**Searching among crystals that contain aluminium for a chosen elastic constant C11**

Using UPET 0.3.1 with PET-OMAD-S, we calculate the elastic constant C11 of 15 crystals that contain aluminium one at a time, until one reaches 58.68 GPa within 8.00 GPa.

The following table gives the formation energy for each candidate, as obtained in earlier calculations.

| candidate | structure | formation energy (eV/atom) |
|---|---|---|
| LiZn2Al2 | P4/nmm | 0.00 |
| AlGa2Bi3 | P-3m1 | 0.13 |
| Al2GaSbAs2 | I-4m2 | -0.26 |
| TiTaAl2 | P4/mmm | -0.33 |
| Al3InAs2N2 | P-4m2 | -0.54 |
| AlGa3InSb5 | R3m | -0.10 |
| Al2AsP | R-3m | -0.30 |
| AlInBi2 | P3m1 | 0.10 |
| Al4AsPN2 | P-42m | -0.68 |
| Al3Cu | Cu3Au type | -0.03 |
| Al3W2 | I4/mmm | 0.09 |
| TiAlMoC | P-6m2 | -0.55 |
| Al4SbPS3 | P-6m2 | -0.38 |
| AlIn2As2N | I-4m2 | -0.09 |
| TaAlAgRu | F-43m | -0.11 |

Among crystals that contain aluminium, a higher formation energy has mostly gone together with a lower elastic constant C11 in earlier results. This helps us decide which candidate to try next. The calculation for Al3Cu comes first and gives 138.40 GPa. We are above the target, and a crystal with a higher formation energy comes next: AlGa2Bi3, at 0.13 eV/atom. Its result is 46.65 GPa. A linear estimate gives a formation energy of about 0.11 eV/atom. Among the remaining candidates, AlInBi2 comes closest at 0.10 eV/atom. It gives 58.80 GPa. This crystal is the one we were looking for, so the search ends here.